**Yttrium-doped crystals screened for a target substitution energy**

Among 9 yttrium-doped crystals, the task is to find one with a substitution energy of 0.41 eV, within 0.09 eV. The substitution energy is calculated with SevenNet-l3i5 in SevenNet, one candidate at a time.

Earlier calculations give the change in volume per atom of each candidate, as listed below.

```
candidate  crystal structure                                                               defect  change in volume (%)
ZrHfGe2O8               P422                                            Y-doped, cell of 48 atoms                 1.301
Ta2O5                   Cmmm                                            Y-doped, cell of 28 atoms                 3.222
Zr3TiO8                I-42m                                            Y-doped, cell of 24 atoms                 2.714
MgZnO2                  P3m1  Y-doped, −1.5% biaxial strain in the (0001) plane, cell of 36 atoms                 1.562
SrZrB4C4                P4/m                                            Y-doped, cell of 40 atoms                -1.586
Sr2ZrTiO6               I4/m                                            Y-doped, cell of 40 atoms                 1.560
SrF2                fluorite                                            Y-doped, cell of 24 atoms                -2.585
Li                      R-3m                                            Y-doped, cell of 48 atoms                 1.643
Ca2Sn                   Pnma                                            Y-doped, cell of 24 atoms                -0.859
```

Among yttrium-doped crystals, a larger change in volume per atom has mostly gone together with a higher substitution energy in earlier results, and the search uses this to choose the next candidate.

Starting with Y-doped Ta2O5, the calculated substitution energy is 2.88 eV.

Since the value is too high, the next choice is Y-doped SrZrB4C4, with a smaller change in volume per atom of -1.586 %. The result is -1.46 eV.

This is too low, so the next candidate has a larger change in volume per atom: Y-doped ZrHfGe2O8, whose change in volume per atom is 1.301 %. It gives 0.82 eV.

That is too high. A candidate with a smaller change in volume per atom is needed, so Y-doped Ca2Sn (-0.859 %) comes next and gives 0.11 eV.

Summary of the search: no match was found. The change in volume per atom of the wanted crystal is expected to lie between -0.859 % and 1.301 %, based on the values obtained so far and the selection rule. The untried candidates all fall outside this range. The closest computed value is 0.11 eV, for Y-doped Ca2Sn.